Search among crystals of two elements for a given band gap

The question is which of 10 crystals of two elements has a band gap of 4.20 eV, within 0.20 eV. The band gap is calculated for one candidate at a time with MS2 in GPAW. For every candidate, the known mean atomic mass is given in the following table.

| candidate | mean atomic mass (u) |
|---|---|
| LiBr (wurtzite) | 43.42 |
| LaN (rock salt) | 76.46 |
| NaH (rock salt) | 12.00 |
| Ni3Ge (Cu3Au type) | 62.18 |
| Li3Sb (Fm-3m) | 35.65 |
| CdO (wurtzite) | 64.20 |
| GaPd (CsCl type) | 88.07 |
| GeC (P6_3mc) | 42.32 |
| ZnSe (wurtzite) | 72.18 |
| LuBi (rock salt) | 191.97 |

Among crystals of two elements, a higher mean atomic mass has mostly gone with a smaller band gap in earlier results. The choice of candidates follows this trend. For LuBi, the first candidate, the band gap comes out as 0.00 eV. The value lies below the target, so the search turns to a lower mean atomic mass and takes GaPd, at 88.07 u. This gives 0.00 eV. Since the result is below the target, the next candidate has a lower mean atomic mass. The choice is NaH (12.00 u), which gives 4.32 eV. Thus the crystal being looked for is found after three runs.